## Screening crystals that contain oxygen by minimum direct gap

Which of 9 crystals that contain oxygen has a minimum direct gap of 3.682 eV, within 0.090 eV? The minimum direct gap is calculated with OFR2 in VASP, one candidate at a time. The geometries come from an earlier relaxation with HSE06.

Already known for all candidates is the mean atomic mass, listed below.

| candidate | mean atomic mass (u) |
|---|---|
| SrSnO3 (Pnma) | 50.9 |
| YTaO4 (C2/c) | 55.6 |
| LuVO4 (I4_1/amd) | 48.3 |
| NbAlO4 (C2/m) | 30.6 |
| Sc3In3WO12 (R3) | 45.0 |
| Ca2Ge3O8 (C2/m) | 32.8 |
| SrO2 (I4/mmm) | 39.9 |
| KTlO (C2/m) | 86.5 |
| Bi2SO2 (Pnnm) | 96.4 |

In earlier results for crystals that contain oxygen, a smaller minimum direct gap mostly came with a higher mean atomic mass, so the mean atomic mass serves as a guide.

Candidate one is Sc3In3WO12, and it gives 3.213 eV.

That is too low, so a crystal with a lower mean atomic mass is next: Ca2Ge3O8, whose mean atomic mass is 32.8 u. It gives 3.637 eV.

That is a match, which ends the search after two runs.